**Screening of crystals that contain sulfur for a chosen band gap**

The aim is to identify, among 14 crystals that contain sulfur, one with a band gap of 2.905 eV (within 0.090 eV), calculating candidates one after another with B3PW91 in VASP. Structural relaxation had been carried out separately with r2SCAN+D3(BJ), prior to the calculations reported here. The table that follows gives the mean atomic mass of each candidate, known in advance.

```
candidate         mean atomic mass (u)
ZrHf4S10 (C2/m)                   75.1
GeSn3Se4S4 (P1)                   72.7
SnSeS (Pc)                        76.6
WS2 (R3m)                         82.7
BeS (P-3m1)                       20.5
Si2Te3S (P1)                      78.5
Si4TeS7 (P1)                      38.7
GeSeS (Pc)                        61.2
SiS2 (CdI2 type)                  30.7
SiTeS (Ima2)                      62.6
Ge3SnSe4S4 (P1)                   65.1
WSeS (Cm)                         98.3
GeSnSe2S2 (P1)                    68.9
SiS2 (Ibam)                       30.7
```

In earlier results for crystals that contain sulfur, a higher mean atomic mass usually came with a smaller band gap. Candidates were selected with this in mind. Calculation starts with ZrHf4S10, which gives 2.149 eV. Since the value falls short, a candidate with a lower mean atomic mass comes next. That is SiTeS (62.6 u), which gives 2.220 eV. Below target. Next is Si4TeS7, chosen for its lower mean atomic mass (38.7 u), with the result 3.470 eV. Too high. A crystal with a higher mean atomic mass is chosen, GeSeS (61.2 u), and gives 2.876 eV. Thus GeSeS is the crystal sought, with 2.876 eV, found in four runs.